We seek the biaxial strain in the (001) plane at which the strain normal to the plane of CdCu2SnO4 (C2/m) equals −1.42 % to within 0.10 %. The calculations use MACE-MPA-0 as implemented in MACE. Runs are limited to -1.5, -0.75, +0.75 and +1.5 %, and no intermediate settings are available.

We begin at −0.75 %, which gives 0.72 %. Physically, a crystal that is stretched in a plane usually gets thinner across it. As the value so far is too high, the next run was made with +0.75 %, which yields −0.73 %. A straight line through the last two runs reaches the target at about +1.46 %. The nearest available setting is +1.5 %, which gives −1.47 %. This lies within the tolerance, and the search is complete after three runs in total.